To find a crystal among 14 crystals of space group Pmmn whose formation energy equals -0.89 eV/atom within 0.10 eV/atom, we calculated the formation energy candidate by candidate using LDA in CP2K.

For each candidate, the mean nearest-neighbour distance obtained in earlier calculations is given in the table below.

```json
[
  {"candidate": "TiNiSi2", "mean nearest-neighbour distance (Å)": 2.34},
  {"candidate": "CoNiSi4", "mean nearest-neighbour distance (Å)": 2.27},
  {"candidate": "KAgBr2", "mean nearest-neighbour distance (Å)": 2.85},
  {"candidate": "CuSe", "mean nearest-neighbour distance (Å)": 2.39},
  {"candidate": "NiSi", "mean nearest-neighbour distance (Å)": 2.30},
  {"candidate": "TiIN", "mean nearest-neighbour distance (Å)": 2.25},
  {"candidate": "ZrMoS4", "mean nearest-neighbour distance (Å)": 2.42},
  {"candidate": "MgZnO2", "mean nearest-neighbour distance (Å)": 2.10},
  {"candidate": "Ca2Mg2OF6", "mean nearest-neighbour distance (Å)": 2.08},
  {"candidate": "CuTe", "mean nearest-neighbour distance (Å)": 2.58},
  {"candidate": "GaSBr", "mean nearest-neighbour distance (Å)": 2.43},
  {"candidate": "Pb2SeS", "mean nearest-neighbour distance (Å)": 2.92},
  {"candidate": "Zr2CN", "mean nearest-neighbour distance (Å)": 2.27},
  {"candidate": "TiBrO", "mean nearest-neighbour distance (Å)": 2.17}
]
```

Earlier results for crystals of space group Pmmn show that those with a larger mean nearest-neighbour distance mostly also have a higher formation energy, and this trend guided the choice among the candidates. The search started with MgZnO2, whose formation energy comes out as -2.20 eV/atom. This is below the target, so we turned to a crystal with a larger mean nearest-neighbour distance, namely ZrMoS4 (2.42 Å), which gives -1.24 eV/atom. A straight line through the last two results puts the target at a mean nearest-neighbour distance of about 2.54 Å. Of those left, CuTe comes nearest (2.58 Å), and it gives -0.03 eV/atom. A straight line through the last two results puts the target at a mean nearest-neighbour distance of about 2.47 Å. Of the candidates left, GaSBr comes nearest, with 2.43 Å. It gives -0.89 eV/atom. This crystal is therefore the one sought, and the search ended after four runs.